Looking through crystals that contain nitrogen for a given static permittivity

This entry searches 13 crystals that contain nitrogen for one with a static permittivity of 11.2, allowing 0.3. I calculate candidates in turn with PBEsol, using the unnamed code. Earlier calculations provide the minimum direct gap for all candidates, listed here.

```json
[
  {"candidate": "Li5NCl2", "structure": "R-3m", "minimum direct gap (eV)": 2.091},
  {"candidate": "Sc6AsN5", "structure": "P31m", "minimum direct gap (eV)": 1.747},
  {"candidate": "Ge2SiN4", "structure": "Cc", "minimum direct gap (eV)": 2.655},
  {"candidate": "MgSiN2", "structure": "Pna2_1", "minimum direct gap (eV)": 4.464},
  {"candidate": "Si3Ge3N8", "structure": "C2", "minimum direct gap (eV)": 3.014},
  {"candidate": "ScGa2N3", "structure": "Imm2", "minimum direct gap (eV)": 2.633},
  {"candidate": "Ge3N4", "structure": "P6_3/m", "minimum direct gap (eV)": 2.088},
  {"candidate": "Al3P2N", "structure": "Cmc2_1", "minimum direct gap (eV)": 1.988},
  {"candidate": "ScInN2", "structure": "Pmn2_1", "minimum direct gap (eV)": 1.602},
  {"candidate": "Al2GaN3", "structure": "Cmc2_1", "minimum direct gap (eV)": 3.285},
  {"candidate": "Si2CN4", "structure": "P2_1/m", "minimum direct gap (eV)": 2.377},
  {"candidate": "Sc3AlIn2N6", "structure": "P31m", "minimum direct gap (eV)": 1.924},
  {"candidate": "Y2CN2O2", "structure": "P-3m1", "minimum direct gap (eV)": 3.923}
]
```

For crystals that contain nitrogen, those whose minimum direct gap is larger have mostly had a static permittivity that is lower, according to earlier results. That guides which candidate comes next. The calculation for Sc3AlIn2N6, the first candidate, gives 13.1. That is too high, so the next candidate should have a larger minimum direct gap: ScGa2N3, with 2.633 eV. It gives 11.7. The last two results, on a straight line, call for a minimum direct gap near 2.886 eV. Si3Ge3N8 comes closest with 3.014 eV and gives 10.7. A linear estimate from the last two results gives a minimum direct gap of about 2.824 eV. The closest remaining candidate is Ge2SiN4 (2.655 eV). Its result is 11.1. So this is the crystal that fits the target of 11.2. The search ends after four runs.